Calculations with PBE in CP2K are used to find the biaxial strain in the (10-10) plane at which InCuSe2 (R3m) has a volume per atom of 25.229 Å³, within 0.030 Å³. Calculations can be performed at -2.25, -1.5, -0.75 and 0 % only.

Starting at 0 %, the run returns 25.653 Å³. -0.75 % is chosen next because the value is too high and stretching a crystal usually gives it more volume. The calculation returns 25.446 Å³. The last two runs define a straight line that meets the target at about -1.54 %. The nearest possible setting, -1.5 %, yields 25.236 Å³. This value is close enough to the target, and the search stops here.